Among 13 single layers, we look for one with an in-plane Young's modulus of 59 N/m ± 3 N/m. Candidates are calculated one by one with MACE-MPA-0+D3(BJ) in MACE. The table lists the mean nearest-neighbour distance of each candidate, taken from earlier calculations.

\begin{tabular}{lr}
\hline
candidate & mean nearest-neighbour distance (Å) \\
\hline
WMoS4 & 2.41 \\
ScBiSb2Te6 & 2.95 \\
CdCl2 & 2.68 \\
ScSbTeSe2 & 2.81 \\
MgCl2 & 2.52 \\
GaSe & 2.46 \\
InS & 2.54 \\
WSe2 & 2.54 \\
WMoTe4 & 2.71 \\
BAs & 1.91 \\
Bi2Se3 & 2.90 \\
BiSbTe3 & 3.05 \\
SnS2 & 2.59 \\
\hline
\end{tabular}

Among single layers, a larger mean nearest-neighbour distance has mostly gone with a lower in-plane Young's modulus in earlier results, and the search uses this.

We begin with WSe2. Its in-plane Young's modulus comes out as 120 N/m.

The value is too high. Moving to a larger mean nearest-neighbour distance, we take BiSbTe3, whose mean nearest-neighbour distance is 3.05 Å, and obtain 45 N/m.

A straight line through the two latest results reaches the target at a mean nearest-neighbour distance near 2.95 Å. ScBiSb2Te6 has the closest mean nearest-neighbour distance of the remaining crystals, 2.95 Å, and yields 50 N/m.

Drawing a straight line through the last two points gives a mean nearest-neighbour distance of about 2.77 Å for the target. ScSbTeSe2, with 2.81 Å, is the nearest remaining candidate and gives 58 N/m.

This meets the target: ScSbTeSe2 gives 58 N/m, found after four runs.